For FeSi2 (P4/mmm), which share of Si replaced by Ge gives a longitudinal speed of sound of 7.66 km/s within 0.10 km/s? Calculations with PBEsol in the unnamed plane-wave code decide. Given: calculations can be carried out at 0, 25, 50, 75 and 100 % and at no intermediate or further setting.

First result, at 75 %, is 6.15 km/s. Since the value is too low and one run cannot show the direction, the next run is at 100 %. It gives 5.66 km/s.

The last step went the wrong way, so 25 %, on the other side, is next. It gives 7.61 km/s. The result lies within the tolerance around the target 7.66 km/s. The search stops after three runs.